Searching among crystals of space group P4/mmm for a wanted Young's modulus

Target: a Young's modulus of 81 GPa, with a tolerance of 10 GPa. Candidates: 10 crystals of space group P4/mmm. Each is calculated in turn with PBEsol in VASP. For each candidate, the mean nearest-neighbour distance from earlier calculations is listed here.

| candidate | mean nearest-neighbour distance (Å) |
|---|---|
| PdRu | 2.671 |
| YTi2S4I | 2.446 |
| CaSn3SeS3 | 2.889 |
| LuTiH4 | 1.966 |
| YSc2AlN4 | 2.093 |
| TlCd | 3.270 |
| Sc2SbP | 2.777 |
| Rb2PdBr4 | 2.737 |
| Ba2NbFeO6 | 2.138 |
| AlNi | 2.479 |

The choice is guided by earlier results for crystals of space group P4/mmm, where a larger mean nearest-neighbour distance mostly went along with a lower Young's modulus.

The first candidate is TlCd, with a Young's modulus of 15 GPa. The result is below the target, which points to a crystal with a smaller mean nearest-neighbour distance. For Sc2SbP, with a mean nearest-neighbour distance of 2.777 Å, the value obtained is 120 GPa. Drawing a straight line through the two latest results gives a mean nearest-neighbour distance of about 2.960 Å. We take CaSn3SeS3, at 2.889 Å the closest of those left, and get 80 GPa. This is the crystal we were looking for, so the search ends here.